# Search over biaxial strain in the (0001) plane for a given density of InGe2SbTe5 (P3m1)

Aim: find the biaxial strain in the (0001) plane at which the density of InGe2SbTe5 (P3m1) reaches 6.33 g/cm³, within 0.01 g/cm³. Calculations with r2SCAN+rVV10 in the unnamed code answer this. Calculations can be done at -2.4, -1.2, 0, +1.2 and +2.4 % and at no other setting.

First run at 0 %. Result: 6.38 g/cm³. Result so far: too high. From physics, stretching a crystal usually lowers its density. The search therefore continues with +1.2 %, which gives 6.33 g/cm³. The target 6.33 g/cm³ is met within the tolerance. The search ends here.